We search for the biaxial strain in the (110) plane that gives WO3 (ReO3 type) a density of 6.91 g/cm³ within 0.01 g/cm³. The density is calculated with PBE in VASP 6.6.1. Only the settings -3, -2, -1 and 0 % are available for calculation.

Run 1 is at 0 % and gives 6.83 g/cm³. The search has so far given a value that is too low. We used the fact that stretching a crystal usually lowers its density to choose the next setting. That setting is -1 %. The result is 6.91 g/cm³. This is within the tolerance. The search is complete.